Our task is to find the biaxial strain in the (100) plane at which Si7Ge8Sn (Cm) has a mean nearest-neighbour distance of 2.439 Å, within 0.003 Å. Calculations with PBE, run in the unnamed plane-wave code, will answer it. We can carry out runs at -2.4, -1.2, 0, +1.2 and +2.4 % and at no other settings.

The first run, at 0 %, gives 2.431 Å. So far the value is too low. Physics gives a clear hint here: stretching a crystal usually moves its atoms apart. Following that hint, we move to +2.4 % and obtain 2.450 Å. A linear estimate from the last two runs puts the target near +1.0 %. The nearest setting we can use is +1.2 %, and it gives 2.441 Å. That is close enough to the target of 2.439 Å, so we stop.